Search over strain along [100] under uniaxial stress for YAl2Ga4InN8 (Pm): the volume per atom should come to 12.448 Å³ within 0.010 Å³. Calculations: PET-MAD-S 1.6, UPET. The available settings are -2.4, -1.2, 0, +1.2 and +2.4 %, and no runs can be made at other values.

Initial setting 0 % gives 12.392 Å³. The value so far is too low. Since stretching a crystal usually gives it more volume, the next setting is +2.4 %, which gives 12.516 Å³. From a linear estimate, the target lies at about +1.1 %. Running the nearest setting, +1.2 %: 12.454 Å³. That is near enough to 12.448 Å³, so the search ends after three runs.

The runs described so far, in the order they were made:

| strain (%) | volume per atom (Å³) |
|---|---|
| 0 | 12.392 |
| 2.4 | 12.516 |
| 1.2 | 12.454 |